**Looking through carbon vacancies for the target defect formation energy**

We search 11 carbon vacancies for one with a defect formation energy of 0.98 eV, give or take 0.05 eV, running PET-OMAD-S in UPET 0.3.1 for one candidate at a time. The maximum shifts of a host atom of the candidates come from earlier calculations and are listed below.

\begin{tabular}{lrrr}
\hline
candidate & crystal structure & defect & max. shift of a host atom (Å) \\
\hline
Zr2HfCN2 & Immm & C vacancy, cell of 29 atoms & 0.08 \\
Si3Ge2C & Imm2 & C vacancy, cell of 29 atoms & 0.49 \\
MoSi3C4 & P3m1 & C vacancy (site 3 of 4), cell of 31 atoms & 0.40 \\
Hf2Ti3NbC6 & C2/m & C vacancy (next to 2 Hf, 1 Nb and 3 Ti), cell of 23 atoms & 0.12 \\
Al8BC5 & R-3m & C vacancy (site 3 of 3), cell of 41 atoms & 0.12 \\
Ti4CN3 & Cmmm & C vacancy, cell of 31 atoms & 0.11 \\
Nb2AlC & P6\_3/mmc & C vacancy, cell of 31 atoms & 0.02 \\
TaC & P6\_3mc & C vacancy (site 2 of 2), cell of 31 atoms & 0.19 \\
Si7C & P-4m2 & C vacancy, cell of 31 atoms & 0.35 \\
TaSi3C4 & Cm & C vacancy (site 3 of 4), cell of 23 atoms & 1.44 \\
YC6 & P6\_3/mmc & C vacancy, cell of 41 atoms & 1.01 \\
\hline
\end{tabular}

The choice follows a trend from earlier results: in carbon vacancies, the maximum shift of a host atom and defect formation energy mostly move in opposite directions, so a larger maximum shift of a host atom points to a lower defect formation energy.

We begin the search at the C vacancy in Si3Ge2C, which yields 0.68 eV. Too low. We pick the C vacancy in Si7C with a smaller maximum shift of a host atom of 0.35 Å and obtain 0.70 eV. That is too low, so we move to a crystal with a smaller maximum shift of a host atom: the C vacancy in TaC, at 0.19 Å. It gives 1.09 eV. The search stops here after three runs. The results so far and the search rule put the wanted maximum shift of a host atom between 0.19 Å and 0.35 Å, but none of the untried candidates falls in that range. The closest result is 1.09 eV for the C vacancy in TaC.